Locating the biaxial strain in the (001) plane that yields a desired density for BiSbTe2Se (Cm)

At which biaxial strain in the (001) plane does the density of BiSbTe2Se (Cm) reach 6.673 g/cm³, within 0.020 g/cm³? We answer this with r2SCAN+D3(BJ) calculations in VASP. The accessible settings are restricted to 0, +1.5, +3 and +4.5 %.

We start at 0 % and obtain 6.931 g/cm³. +3 % is chosen next because the value is too high and stretching a crystal usually lowers its density. This run gives 6.675 g/cm³. No further adjustment is required, as this result meets the tolerance.